### Choosing the pressure at which Zr2Ni (I4/mcm) attains a required lattice parameter c

For Zr2Ni (I4/mcm), which pressure gives a lattice parameter c of 5.10 Å, within 0.01 Å? We answer this with calculations in VASP, using PBEsol. A run may be requested at 0, 1.5, 3 and 6 GPa, but not at any other setting.

A first calculation at 1.5 GPa yields 5.12 Å. So far the result is too high. Given that pressure usually shortens the lattice parameters, the setting on the side indicated is 6 GPa, and it yields 5.06 Å. A straight line through the last two runs reaches the target at about 3.0 GPa. The nearest available setting is 3 GPa, which gives 5.10 Å. At 3 GPa, with 5.10 Å, the target of 5.10 Å is met. This took three runs.